Target lattice parameter a for TiAl3O6 (R3): search over share of Al replaced by Ga

The search looks for the share of Al replaced by Ga that brings the lattice parameter a of TiAl3O6 (R3) to 5.0050 Å within 0.0100 Å, using SevenNet-l3i5 calculations in SevenNet 0.13.0. Only the settings 0, 33.3, 66.7 and 100 % are available for runs.

Run 1 at 100 %: 5.1052 Å. Result of the first run, at the edge of the range: too high. The search therefore moves to the only side left and runs 33.3 %, obtaining 4.9790 Å. With the target between the results at 33.3 % and 100 %, the run at 66.7 % gives 5.0351 Å. The results for 33.3 % and 66.7 % bracket 5.0050 Å, and no setting lies between them. Both miss the tolerance. 33.3 % is the closer, at 4.9790 Å. A straight line through the two results crosses the target at about 49 %.

For reference, the runs described above are listed below in the order they were carried out.

| share replaced (%) | a (Å) |
|---|---|
| 100 | 5.1052 |
| 33.3 | 4.9790 |
| 66.7 | 5.0351 |